Calculations with PBEsol in VASP show at which share of Te replaced by S the density of HgTe (zinc blende) comes to 7.85 g/cm³, within 0.01 g/cm³. The available settings are 0, 25, 50, 75 and 100 %. No others can be used.

The first run, at 0 %, gives 7.87 g/cm³. The search started from an extreme setting. That run gave a value that was too high. All remaining settings therefore lie on one side. The next choice was 25 %, which gave 7.85 g/cm³. This matches the target within the tolerance, so the search ends after two runs.